## Solution: tuning the density of YScB2O6 (R-3) through the biaxial strain in the (0001) plane

I want the biaxial strain in the (0001) plane at which YScB2O6 (R-3) has a density of 3.742 g/cm³, to within 0.005 g/cm³. To find it, I run PET-OMat-S calculations in UPET. I can only carry out calculations at 0, +1, +2 and +3 % and at no other setting.

At +2 % I obtain 3.680 g/cm³. With the value too low, I use the fact that stretching a crystal usually lowers its density and pick +1 % next. This gives 3.711 g/cm³.

A straight line through the last two runs reaches the target at about 0.0 %. The nearest available setting is 0 %, which gives 3.742 g/cm³. That is close enough to the target of 3.742 g/cm³, and I stop.

The table below lists every run I made, in the order I made them.

| strain (%) | density (g/cm³) |
|---|---|
| 2 | 3.680 |
| 1 | 3.711 |
| 0 | 3.742 |